At what pressure does the mean nearest-neighbour distance of YCuSO (Pmm2) reach 2.120 Å, within 0.004 Å? Calculations with MACE-MPA-0 in MACE 0.3.16 were used to find out. Calculations are available only at the following settings: 0, 5, 10, 15 and 20 GPa.

Starting from 0 GPa, the first result is 2.192 Å. The value so far is too high. Since pressure usually brings the atoms closer together, the next setting to try is 5 GPa, which gives 2.163 Å.

The change went the right way but too little. Pushing on to 10 GPa gives 2.140 Å. From the last two runs, a linear estimate places the target at about 14.3 GPa. At 15 GPa, the closest available setting, the result is 2.121 Å. That is close enough to the target of 2.120 Å, and the search ends.